Among 9 crystals of space group Cm that contain phosphorus, one with a Young's modulus of 245.2 GPa, within 7.0 GPa, is wanted. The calculations are done with PET-MAD-S 1.6 in UPET, candidate by candidate.

Earlier calculations give the formation energy for every candidate, as shown in the following table.

| candidate | formation energy (eV/atom) |
|---|---|
| GaIn2Sb2P | −0.2638 |
| WMoBiP3 | −0.0990 |
| AlIn3Sb2P2 | −0.2988 |
| Al3Ga2AsP4 | −0.6223 |
| GaIn5As3P3 | −0.3827 |
| Nb3AsP2 | −1.0030 |
| In8AsP7 | −0.3758 |
| Al5Sb2P3 | −0.4843 |
| Al2GaPN2 | −0.8782 |

Earlier results for crystals of space group Cm that contain phosphorus show that those with a higher formation energy mostly have a lower Young's modulus. We use this to guide the choice of the next candidate.

1. A first calculation for Al3Ga2AsP4 gives 116.2 GPa.
2. The value lies below the target. We therefore choose a crystal with a lower formation energy, namely Nb3AsP2 (−1.0030 eV/atom), which gives 243.9 GPa.

This crystal is the one we were looking for, so the search ends after two runs.